A worked example: setting the strain normal to the plane of TiAl2 (Cmmm) through the biaxial strain in the (001) plane

In this example we ask at which biaxial strain in the (001) plane the strain normal to the plane of TiAl2 (Cmmm) reaches 1.1 %, within 0.1 %. We answer the question with calculations using LDA in GPAW 26.7.0. The calculations can be carried out only at the following settings: -1.5, -0.75, +0.75 and +1.5 %.

To begin with, we try +1.5 %, and the result is −1.1 %. The value so far is too low. We know that a crystal that is stretched in a plane usually gets thinner across it, so the next setting to try is −0.75 %. It gives 0.5 %. If we draw a straight line through the last two runs, it meets the target at roughly −1.59 %. We therefore take the nearest available setting, −1.5 %, and obtain 1.1 %. With this result the target is met within the tolerance. In total the search required three runs.